Screening crystals of space group P-3m1 for a crystal with a given maximum zone-centre phonon frequency without LO shift

We want to find, among 17 crystals of space group P-3m1, one whose maximum zone-centre phonon frequency without LO shift is 437.2 cm⁻¹ to within 6.0 cm⁻¹. Each candidate is calculated in turn with PBE+D3(BJ) in the unnamed code. We already know the mean atomic mass of every candidate, as the table below shows.

| candidate | mean atomic mass (u) |
|---|---|
| Hf3Se2S4 | 91.29 |
| LiTi3S6 | 34.29 |
| Mo2Se3S | 76.81 |
| Sc2SeS2 | 46.60 |
| Ga2SeS | 62.62 |
| ZrWS4 | 67.22 |
| HfTiSe4 | 90.37 |
| Nb2SnS6 | 55.21 |
| NiO2 | 30.23 |
| PtPb2 | 203.16 |
| Re2Se3S | 106.90 |
| ZrSnS4 | 56.36 |
| Mo2TeSe3 | 92.74 |
| NbSnS4 | 56.64 |
| GeSeS | 61.22 |
| W2TeSe3 | 122.03 |
| HfSeS | 96.51 |

In earlier results for crystals of space group P-3m1, the mean atomic mass and the maximum zone-centre phonon frequency without LO shift mostly move in opposite directions, those with a higher mean atomic mass having a lower maximum zone-centre phonon frequency without LO shift. We follow this trend in choosing.

The search opens with Mo2TeSe3, whose maximum zone-centre phonon frequency without LO shift is 344.5 cm⁻¹. Since the result is too low, we move to Nb2SnS6, whose mean atomic mass of 55.21 u is lower. Its result is 385.5 cm⁻¹. This is too low, so we turn to a crystal with a lower mean atomic mass: LiTi3S6, with 34.29 u. It gives 433.4 cm⁻¹. The result agrees with 437.2 cm⁻¹ within the tolerance, so this is the crystal that was sought.